# The biaxial strain in the (0001) plane at which Si3Ge3N8 (R3) reaches the wanted density

We looked for the biaxial strain in the (0001) plane that brings the density of Si3Ge3N8 (R3) to 4.93 g/cm³, with a tolerance of 0.02 g/cm³, using PBEsol in VASP 6.6.1. The calculations could be done at -4.5, -3, -1.5 and 0 % only.

The first run, at 0 %, gives 4.71 g/cm³.

So far the value is too low. We know that stretching a crystal usually lowers its density, so the next step was -3 %, which gave 4.93 g/cm³. That lies within the tolerance of the target, so no more runs are needed.